### Locating a required density of states near the Fermi level among crystals of space group I4mm that contain nitrogen

Target: a density of states near the Fermi level of 0.545 states/eV per atom ± 0.008 states/eV per atom. Candidates: 10 crystals of space group I4mm that contain nitrogen. Method: PBEsol, VASP, one candidate per run. Values of mean nearest-neighbour distance from earlier calculations are given for all candidates in the table below.

\begin{tabular}{lr}
\hline
candidate & mean nearest-neighbour distance (Å) \\
\hline
Zr2NbCN2 & 2.23 \\
Hf2NbCN2 & 2.22 \\
Hf2MoC2N & 2.22 \\
Hf2Ti3CN4 & 2.11 \\
ZrHfNbN3 & 2.20 \\
Ti2VC2N & 2.09 \\
ZrTiMoN3 & 2.11 \\
Ti2Ta2VN5 & 2.08 \\
Ti2CrC2N & 2.07 \\
Ti2NbCN2 & 2.10 \\
\hline
\end{tabular}

The choice is guided by earlier results for crystals of space group I4mm that contain nitrogen: in most of them, a larger mean nearest-neighbour distance is accompanied by a lower density of states near the Fermi level.

The search starts with Ti2VC2N, which gives 0.425 states/eV per atom.

This is too low, so a crystal with a smaller mean nearest-neighbour distance is taken next: Ti2CrC2N, with 2.07 Å. It gives 0.546 states/eV per atom.

Ti2CrC2N meets the target of 0.545 states/eV per atom with 0.546 states/eV per atom, after two runs.